Selection by effective hole mass from crystals of space group I-4

I ask which of 12 crystals of space group I-4 has an effective hole mass of 2.02 mₑ, within 0.07 mₑ, and calculate the effective hole mass for one candidate at a time with PBEsol in GPAW 26.7.0.

For each candidate, the table gives its band gap from earlier calculations.

```
candidate    band gap (eV)
GaInHgS4              1.34
Si9C                  0.67
CaMgInAgSe4           1.18
ZnGa2Te4              0.93
AlCuSn2P4             0.65
SrMo2PbO8             2.89
Cd4TeSeS2             0.67
Mg2SiSnAs4            1.03
In2HgTe4              0.51
Si9Ge                 0.46
BaSrMo2O8             3.87
Si9Sn                 0.48
```

Among crystals of space group I-4, a larger band gap has mostly gone with a larger effective hole mass in earlier results. I let this guide which candidate to try.

The first candidate is AlCuSn2P4, and its effective hole mass comes out as 0.15 mₑ.

The value falls short of the target. Next comes SrMo2PbO8, with a larger band gap of 2.89 eV, and it gives 1.98 mₑ.

This crystal fits 2.02 mₑ, and it ends the search after two runs.